## Finding the pressure at which H2C9S2N2Cl2 (P-1) reaches a target minimum direct gap

The question is at which pressure the minimum direct gap of H2C9S2N2Cl2 (P-1) reaches 1.280 eV, within 0.007 eV. We answer it with r2SCAN+D3(BJ) calculations in the unnamed plane-wave code. The available runs are at 0, 0.5, 1, 1.5 and 2 GPa only.

Run one, at 0 GPa: 1.418 eV. The first run used an end of the available range and gave a value above the target. Only settings on one side remain, so 1 GPa is run next. It gives 1.342 eV.

A straight line through the last two runs reaches the target at about 1.82 GPa. The nearest available setting is 2 GPa, and it gives 1.278 eV. The result matches 1.280 eV within the tolerance, which ends the search after three runs.